The question addressed is which biaxial strain in the (001) plane gives Ni3Mo (Pmmn) a density of 9.69 g/cm³ to within 0.01 g/cm³. The answer comes from a series of r2SCAN calculations in the unnamed code. The available settings are 0, +0.8, +1.6 and +2.4 %, and runs at any other setting are not possible.

At 0 %, the starting point, the result is 9.78 g/cm³. The latest result is too high. The next setting is taken from the side indicated by the fact that stretching a crystal usually lowers its density, so the search proceeds to +0.8 %, where the value is 9.69 g/cm³. Since the result falls inside the tolerance, the search is complete after two runs.